## Selecting a crystal by its change in volume per atom from among cadmium-doped crystals

The task is to find, among 12 cadmium-doped crystals, a crystal with a change in volume per atom of 1.588 %, within 0.060 %. Candidates are calculated one after another with HISS in the unnamed plane-wave code.

For each candidate, the distance to the site's neighbours has already been calculated. These values are collected in the following table.

```json
[
  {"candidate": "MgHgS2", "crystal structure": "Cm", "defect": "Cd-doped, cell of 32 atoms", "mean distance to neighbours (Å)": 2.527},
  {"candidate": "TiAlCu2", "crystal structure": "Heusler", "defect": "Cd-doped, cell of 32 atoms", "mean distance to neighbours (Å)": 2.661},
  {"candidate": "Zn2Sn2SbAs3", "crystal structure": "C2", "defect": "Cd-doped, cell of 32 atoms", "mean distance to neighbours (Å)": 2.650},
  {"candidate": "In2Pt", "crystal structure": "antifluorite", "defect": "Cd-doped, cell of 24 atoms", "mean distance to neighbours (Å)": 2.800},
  {"candidate": "MgHg3Te4", "crystal structure": "I-42m", "defect": "Cd-doped, cell of 32 atoms", "mean distance to neighbours (Å)": 2.823},
  {"candidate": "Zn3Hg2Se5", "crystal structure": "R3m", "defect": "Cd-doped, cell of 30 atoms", "mean distance to neighbours (Å)": 2.639},
  {"candidate": "Sc6In2O", "crystal structure": "Fm-3m", "defect": "Cd-doped, cell of 36 atoms", "mean distance to neighbours (Å)": 3.183},
  {"candidate": "InPt7", "crystal structure": "Fm-3m", "defect": "Cd-doped, cell of 64 atoms", "mean distance to neighbours (Å)": 2.800},
  {"candidate": "MgIn7", "crystal structure": "Fm-3m", "defect": "Cd-doped, cell of 32 atoms", "mean distance to neighbours (Å)": 3.317},
  {"candidate": "ZnGeSb2", "crystal structure": "I-42d", "defect": "Cd-doped, cell of 32 atoms", "mean distance to neighbours (Å)": 2.751},
  {"candidate": "Bi", "crystal structure": "R-3m", "defect": "Cd-doped, cell of 32 atoms", "mean distance to neighbours (Å)": 3.394},
  {"candidate": "Mg2GeO4", "crystal structure": "spinel", "defect": "Cd-doped, cell of 56 atoms", "mean distance to neighbours (Å)": 2.212}
]
```

The choice is guided by earlier results for cadmium-doped crystals, which show that those with a larger distance to the site's neighbours mostly have a smaller change in volume per atom. The first candidate is Cd-doped In2Pt, and its change in volume per atom comes out as 0.019 %. Since the value lies below the target, Cd-doped Mg2GeO4 follows, with its smaller distance to the site's neighbours of 2.212 Å. It yields 1.590 %. Since this is within the tolerance, this crystal is the one that was looked for.